Which pressure gives Y2HfGeO7 (Cm) a mean nearest-neighbour distance of 1.9651 Å, within 0.0010 Å? Each run is a PBE calculation in the unnamed plane-wave code. Runs are limited to 0, 2.5, 5, 7.5 and 10 GPa.

Run 1 at 0 GPa yields 1.9859 Å.

So far the result is too high. Because pressure usually brings the atoms closer together, the search moves to 5 GPa. The result there is 1.9745 Å.

The last two points put the target near 9.1 GPa on a straight line. Run at 10 GPa, the nearest available, gives 1.9652 Å.

This meets the target within the tolerance, and no further runs are needed.